Selection of a crystal with a target band gap from crystals of space group Pm

Which of 14 crystals of space group Pm has a band gap of 1.92 eV, within 0.10 eV? The candidates are calculated one by one with LAK in VASP 6.6.1. All values refer to crystal structures that had been relaxed with r2SCAN in an earlier step. For all candidates, the mean atomic mass is available beforehand. The values are as follows.

| candidate | mean atomic mass (u) |
|---|---|
| Al7GaP8 | 31.65 |
| ZrSi2GeO8 | 29.00 |
| ZnAl2SnN4 | 36.76 |
| TiSi2GeO8 | 25.39 |
| HfNiRu2Si4 | 68.96 |
| HfTi2NiSi4 | 55.66 |
| Ni2PtIrSi4 | 77.13 |
| ZrTi3Si2Ge2 | 54.53 |
| NiPt4W2Si5 | 112.26 |
| Ta2NbVO10 | 47.55 |
| HfZnAl2N4 | 44.23 |
| HfSi2GeO8 | 36.27 |
| Ta3NbO10 | 56.84 |
| Zn6TeSe3S2 | 68.41 |

Within crystals of space group Pm, earlier results show a smaller band gap mostly accompanying a higher mean atomic mass, which guides the selection. Starting with ZrTi3Si2Ge2, the calculation gives a band gap of 0.00 eV. This is too low, so a crystal with a lower mean atomic mass is taken next: ZrSi2GeO8, whose mean atomic mass is 29.00 u. It gives 2.23 eV. A straight line through the last two results puts the target at a mean atomic mass of about 32.55 u. Of those left, Al7GaP8 comes nearest (31.65 u), and it gives 2.47 eV. The value obtained for Al7GaP8 departs from the target rather than approaching it. This shows that the mean atomic mass is not the only relevant factor, and further candidates are considered. With the value too high, HfZnAl2N4 is chosen next for its higher mean atomic mass of 44.23 u. Its result is 3.23 eV. The result for HfZnAl2N4 moved away from the target, contrary to the rule of thumb, so the mean atomic mass is evidently not the only factor. The search continues. Since the value is too high, a candidate with a higher mean atomic mass follows, namely Ta2NbVO10 with 47.55 u. The calculation gives 1.96 eV. This crystal is therefore the one sought, and the search ends.